This brief records a search among 11 crystals of space group I4_1/a for a volume per atom of 25.8 Å³ (tolerance 0.5 Å³). Each candidate is calculated in turn with MACE 0.3.16 at the MACE-MPA-0 level.

For all candidates, the mean atomic mass is available in advance, as follows.

| candidate | mean atomic mass (u) |
|---|---|
| BaMoO4 | 49.55 |
| ZrV2H4 | 28.16 |
| CaWS4 | 58.69 |
| In4Au | 131.25 |
| BaTeO4 | 54.82 |
| AgTcO4 | 44.81 |
| LaNbO4 | 49.30 |
| HfTiO4 | 48.39 |
| CaWO4 | 47.99 |
| K2Si2O5 | 23.82 |
| ZrHfO4 | 55.62 |

The selection is guided by a trend seen in earlier results for crystals of space group I4_1/a: those with a higher mean atomic mass tend to have a larger volume per atom.

The search starts with BaMoO4, and the result is 17.6 Å³. The value lies below the target. Moving to a higher mean atomic mass, the next choice is CaWS4 (mean atomic mass: 58.69 u), with the result 24.4 Å³. Since the value falls short of the target, the next candidate has a higher mean atomic mass. This is In4Au (131.25 u), which yields 25.6 Å³. This candidate satisfies the target within the tolerance, which completes the search after three runs.